This search looks for the strain along [100] under uniaxial stress that gives Si5GeN8 (Pm) a volume per atom of 10.84 Å³, allowing 0.01 Å³. All runs are done in VASP 6.6.1 with PBEsol. The available settings are restricted to -1.5, -0.75, 0, +0.75 and +1.5 %.

The first run, at -0.75 %, gives 10.74 Å³. With the result too low, the search turns to the side indicated by physics: stretching a crystal usually gives it more volume. Accordingly, +0.75 % is run next and returns 10.81 Å³. Fitting a straight line to the last two results puts the target near +1.39 %. The run is made at +1.5 %, the nearest available setting, and gives 10.84 Å³. The result matches 10.84 Å³ within the tolerance. The search ends here.